**Determination of the share of La replaced by Y at which LaSe (rock salt) attains a prescribed mean nearest-neighbour distance**

This problem asks for the share of La replaced by Y that brings the mean nearest-neighbour distance of LaSe (rock salt) to 2.8556 Å, within 0.0040 Å. Each run is a PET-OMAD-S calculation in UPET. Runs are possible at 0, 33.3, 66.7 and 100 %, and at no intermediate or other setting.

The first run, at 33.3 %, gives 2.9161 Å. The result lies above the target, and one run alone does not indicate the direction of change. A second run at 100 % gives 2.8447 Å. With the target bracketed by the runs at 33.3 % and 100 %, the next setting is 66.7 %, which lies in between. It yields 2.8545 Å. The result agrees with the target of 2.8556 Å within the tolerance, so the search is complete after three runs. Interpolated between the runs, the value 2.8556 Å itself lies at about 66.1 %.

A complete list of the runs, given in the order in which they were performed, is provided in the table below.

```
share replaced (%),mean nearest-neighbour distance (Å)
33.3,2.9161
100,2.8447
66.7,2.8545
```